AlInAsP (Pmm2): band gap as a function of strain along [100] under uniaxial stress

The aim was to find the strain along [100] under uniaxial stress at which the band gap of AlInAsP (Pmm2) reached 0.805 eV, within 0.007 eV. This was determined by calculations with PBE in VASP 6.6.1. No settings other than -2, -1, 0, +1 and +2 % could be used for the runs.

Starting at 0 %, the calculation gave a value of 0.886 eV. The value was above the target. To establish the direction of change, a second run was made at +2 %, and it gave 0.932 eV. The direction of the last step was wrong. A run on the other side, at -1 %, gave 0.849 eV. Drawing a straight line through the two most recent results gave an estimate of about -2.6 %. At -2 %, the nearest setting available, the value was 0.802 eV. This met the target of 0.805 eV within the tolerance, and no further runs were made.